Which of the crystals that contain hafnium has the wanted density?

Here the question is which of 12 crystals that contain hafnium reaches a density of 7.183 g/cm³, within 0.200 g/cm³. The candidates are calculated with MACE-MPA-0 in MACE 0.3.16, one at a time.

The following table lists the candidates together with their mean atomic mass, which is already known.

| candidate | mean atomic mass (u) |
|---|---|
| SrHfRu2Si2 (P4mm) | 87.40 |
| Hf2CoPd3Si4 (C222) | 84.75 |
| Li4Hf2SiGeO10 (P-4m2) | 35.86 |
| Hf2TiNbO8 (P2) | 52.15 |
| Zr2HfO (C2/c) | 94.23 |
| HfTi3Si4 (P2_1/m) | 54.30 |
| Zr3HfS8 (P-4m2) | 59.05 |
| BaSrZrHfO6 (P4_2/m) | 59.07 |
| HfGe2 (Cmcm) | 107.92 |
| ZrHf2VO8 (Cmmm) | 52.26 |
| HfSiSn2O8 (Pmmm) | 47.67 |
| Hf2Si6GeC7 (P3m1) | 42.64 |

Earlier results for crystals that contain hafnium show that those with a higher mean atomic mass mostly have a higher density, and this guides the choice of candidates. The first candidate is Hf2Si6GeC7, with a density of 5.496 g/cm³. Below the target: a higher mean atomic mass is needed, and BaSrZrHfO6, at 59.07 u, gives 6.670 g/cm³. As the value falls short of the target, a crystal with a higher mean atomic mass is chosen next. This is SrHfRu2Si2, at 87.40 u, and the result is 7.170 g/cm³. This matches the target within the tolerance, so this crystal is the one we were looking for.